On the dependence of the maximum lasting d-shell moment of Co2NiPt (Amm2) on biaxial strain in the (100) plane

At which biaxial strain in the (100) plane does the maximum lasting d-shell moment of Co2NiPt (Amm2) reach 1.005 μB, within 0.010 μB? Calculations with PBEsol+DMFT in w2dynamics 1.1.5 on the bands of Quantum ESPRESSO 7.5 are used to answer this. The crystal structures had been relaxed beforehand with PBEsol. The calculations assume a paramagnet at 600 K. Calculations are available at -4.5, -3, -1.5 and 0 % and at no other settings.

We begin at -1.5 %, where the calculation yields 1.035 μB.

With only one value, and that one above the target, the direction of the next step is not yet known. A run at -3 % is therefore added, giving 0.968 μB.

No available setting meets the target of 1.005 μB within the tolerance. It lies between the results for -3 % and -1.5 %, which are neighbours, and the nearer one is -1.5 %, giving 1.035 μB. Joining the two results by a straight line gives about -2.2 %.